### Screening crystals that contain boron for a given effective hole mass

This section describes a search among 13 crystals that contain boron for an effective hole mass of 1.28 mₑ, within a tolerance of 0.04 mₑ. Each candidate was calculated in turn with MS2 as implemented in GPAW 26.7.0.

Earlier calculations give the band gap of every candidate. These values are collected in the table below.

```
candidate,structure,band gap (eV)
AlBAs2,P-4m2,1.1
In3BP4,P-43m,0.7
InBO3,R-3c,3.2
BN,zinc blende,5.0
InBP2,P-4m2,0.6
BP,zinc blende,1.7
InBN2,P-4m2,0.9
GaBN2,R3m,2.9
B4Sb2AsP,I-42m,1.0
LuBO3,R-3c,5.3
BAs,zinc blende,1.5
B2PN,R3m,0.8
GaBP2,P-4m2,0.7
```

The choice is guided by earlier results for crystals that contain boron: those with a larger band gap mostly also have a larger effective hole mass.

For the first candidate, GaBN2, the calculation yields an effective hole mass of 0.55 mₑ.

Since the result is too low, we moved to a larger band gap and calculated LuBO3 (5.3 eV), obtaining 1.29 mₑ.

This crystal is the one we were looking for, and the search ends here.